In this exercise I search 14 crystals of space group P-6m2 for a formation energy of 0.259 eV/atom, within 0.060 eV/atom, calculating one candidate at a time with RPBE in VASP 6.6.1. From earlier calculations I already know the volume per atom of every candidate:

| candidate | volume per atom (Å³) |
|---|---|
| HfTa3 | 19.8 |
| LuYIr6B3C | 13.6 |
| ZrHfN2 | 12.1 |
| AlGaSbN | 21.6 |
| TaNbC2 | 11.4 |
| TaVC2 | 10.3 |
| HfTaC2 | 12.0 |
| HfMoN2 | 11.0 |
| AlGaPN | 16.1 |
| NbMoN2 | 10.7 |
| HfNb3 | 19.8 |
| HfNbN2 | 11.5 |
| LuYIr6B2C2 | 13.5 |
| VMoN2 | 9.5 |

To pick candidates, I rely on what earlier results show for crystals of space group P-6m2: those with a larger volume per atom mostly have a higher formation energy.

Starting with HfNbN2, I find -1.166 eV/atom. Too low. The next candidate should have a larger volume per atom, so I pick AlGaSbN (21.6 Å³), which gives 0.743 eV/atom. I need a lower value, so I go to a crystal with a smaller volume per atom. For HfTa3, with 19.8 Å³, I get 0.282 eV/atom. It matches the target of 0.259 eV/atom within the tolerance, so this is the crystal I was looking for.